## Tuning the lattice parameter a of GeSb2Te3Se (single layer) by share of Se replaced by S

This search determines the share of Se replaced by S that gives GeSb2Te3Se (single layer) a lattice parameter a of 4.1163 Å within 0.0020 Å. Each run is a PBEsol calculation in GPAW 26.7.0. The available settings are limited to 0, 33.3, 66.7 and 100 %.

A first run at 33.3 % yields 4.1207 Å.

A second run at 66.7 % is needed to establish the direction, since the first value is too high. It gives 4.1107 Å. No setting meets the target. 33.3 % and 66.7 % are neighbouring settings whose results bracket 4.1163 Å, but neither lies within the tolerance. The closer one is 33.3 %, with 4.1207 Å. A straight line between the two results reaches 4.1163 Å at about 48 %.